Searching crystals that contain germanium for a target band gap

Which of 9 crystals that contain germanium had a band gap of 2.7 eV, within 0.1 eV? To find out, we calculated the band gap of one candidate at a time, using PBE+D3(BJ) in VASP. Before these calculations, the crystal structures had been relaxed with PBEsol.

We already had the mean atomic mass of all candidates, as shown in the table below.

| candidate | structure | mean atomic mass (u) |
|---|---|---|
| MgGeO3 | C2/c | 29.0 |
| SiGe5N8 | Pm | 35.9 |
| GeSeS | Cc | 61.2 |
| GeSeS | I2_12_12_1 | 61.2 |
| CdGeAs2 | I-42d | 83.7 |
| SiGeN2O | P2_1 | 28.9 |
| La3Ge7 | Cmmm | 92.5 |
| CaGe2 | R-3m | 61.8 |
| LiGaGe | P6_3mc | 49.8 |

Our choice was guided by earlier results for crystals that contain germanium. In those, a higher mean atomic mass had mostly come with a smaller band gap. The first candidate was CaGe2, and its band gap came out as 0.0 eV. We were below the target. Following the rule of thumb, we tried SiGeN2O, whose mean atomic mass of 28.9 u is lower. The result was 3.7 eV. From a linear estimate through the last two points, the target lay near a mean atomic mass of 37.8 u. The nearest candidate left was SiGe5N8, with 35.9 u. Its result was 2.5 eV. We drew a straight line through the last two results. It reached the target at a mean atomic mass of about 34.7 u, so we took MgGeO3, the closest remaining candidate at 29.0 u. It gave 2.7 eV. That was close enough, and we had found the crystal we were after.